This memo describes a search for the strain along [001] under uniaxial stress at which InCo2Sb (P2_1) has a mean nearest-neighbour distance of 2.5142 Å, within 0.0004 Å. Each run is a calculation with PET-MAD-S 1.6 in UPET 0.3.1. Calculations can be run only at the following settings: -1.5, -0.75, 0, +0.75 and +1.5 %.

At 0 %, the first calculation gives 2.5189 Å. That is above the target, but one point does not tell which way to go. A run at +0.75 % gives 2.5168 Å.

A straight line through the last two runs reaches the target at about +1.68 %. The nearest available setting is +1.5 %, which gives 2.5141 Å. This meets the tolerance, and no further runs are needed.